Adjusting the biaxial strain in the (001) plane to reach a target density in Cr3WO8 (Cmmm)

Here we search for the biaxial strain in the (001) plane that gives Cr3WO8 (Cmmm) a density of 6.61 g/cm³, to within 0.01 g/cm³. The calculations are done with PBEsol, using VASP. We cannot choose any setting we like here. The only ones we can run are -1.6, -0.8, 0, +0.8 and +1.6 %.

We begin at 0 %. This first run gives 6.48 g/cm³. Let us use what we know from physics. The current value is too low, and stretching a crystal usually lowers its density. That points us toward -1.6 %, and the calculation gives 6.61 g/cm³. This is within the tolerance, so we stop. In total the search needed two runs.